## Setting the volume per atom of BaTiO3 (Amm2) by biaxial strain in the (001) plane

For BaTiO3 (Amm2), we look for the biaxial strain in the (001) plane that brings the volume per atom to 13.20 Å³, to within 0.02 Å³, using PBE calculations in CP2K 2026.2. Runs can be done only at -2.4, -1.6, -0.8 and 0 %, and at no other settings.

The first run, at 0 %, gives 13.50 Å³.

The current value is too high. It is known that stretching a crystal usually gives it more volume, so −1.6 % is the sensible next setting. It gives 13.19 Å³.

That is within tolerance of the target, so the search stops here after two runs.

An interpolation between the runs puts the exact value of 13.20 Å³ at about −1.548 %.